**Tuning the density of states near the Fermi level of MoS2 (P6_3/mmc) by share of Mo replaced by Nb**

At what share of Mo replaced by Nb would the density of states near the Fermi level of MoS2 (P6_3/mmc) reach 0.609 states/eV per atom, within 0.020 states/eV per atom? Calculations with rev-vdW-DF2 in CP2K were used to find out. Before these calculations, the crystal structures had been relaxed with r2SCAN+D3(BJ). Only a fixed set of settings was available for the simulations: 25, 50, 75 and 100 %.

The initial run was made at 50 % and gave 0.536 states/eV per atom. Too low, and with only one point the direction was unknown. A second run at 100 % gave 0.710 states/eV per atom.

According to a linear estimate from the last two points, the target lay at about 71 %. The run at 75 %, the nearest setting, gave 0.621 states/eV per atom. This matched 0.609 states/eV per atom closely enough, and the search was complete.